Question: at which biaxial strain in the (001) plane does the maximum zone-centre phonon frequency without LO shift of Al4AsP3 (Cm) reach 400.5 cm⁻¹, within 1.0 cm⁻¹? Answered with PBE calculations in VASP. Runs are limited to 0, +1.2, +2.4 and +3.6 %.

First run at 0 %: 421.9 cm⁻¹.

With the first run at one end of the range and its value too high, there is only one direction left to search. +1.2 % comes next and yields 413.6 cm⁻¹.

On a straight line through the last two runs, the target falls at about +3.1 %. The run at +3.6 %, closest to that, gives 400.4 cm⁻¹.

That is near enough to 400.5 cm⁻¹, so the search ends after three runs.

Each run from the text above is listed below in the sequence in which it was done.

| strain (%) | max. phonon at Γ, no LO shift (cm⁻¹) |
|---|---|
| 0 | 421.9 |
| 1.2 | 413.6 |
| 3.6 | 400.4 |